## Finding the strain along [001] under uniaxial stress that gives SiC (zinc blende) a chosen band gap

Using HSE06 in Quantum ESPRESSO, we search for the strain along [001] under uniaxial stress at which the band gap of SiC (zinc blende) comes to 2.10 eV, allowing a deviation of 0.03 eV. Before these calculations, we relax the crystal structures with PBEsol. The calculations cover only the settings -3, -2, -1 and 0 %.

At -3 %, the starting point, the calculation yields 1.90 eV. With the first run at the outermost setting and its value too low, all remaining settings lie on a single side. The calculation therefore continues with -1 %, which yields 2.18 eV. A straight line through the two latest runs meets the target near -1.6 %. The closest setting on offer is -2 %. It returns 2.04 eV. No available setting meets the target of 2.10 eV. It lies between the results for the neighbouring settings -2 % and -1 %, but both miss the tolerance. The search reports -2 % as the closest, with 2.04 eV, and a linear interpolation places the target at about -1.6 %.